Here the biaxial strain in the (0001) plane is varied until the basal-plane Drude plasma energy of Ga3Ni2 (P-3m1) comes to 5.984 eV, allowing 0.009 eV either way. Each run is an r2SCAN calculation in the unnamed code. Runs can be set up at -1, 0, +1 and +2 %, but not at any setting other than these.

A first run at 0 % comes out at 5.949 eV. That is too low, and from one run alone it is not clear which way to go, so a second run is made at +1 %. It gives 5.858 eV. That moved away from the target, so I went to the other side, to -1 %, which gives 5.980 eV. This result is close enough to 5.984 eV, and the search ends after three runs.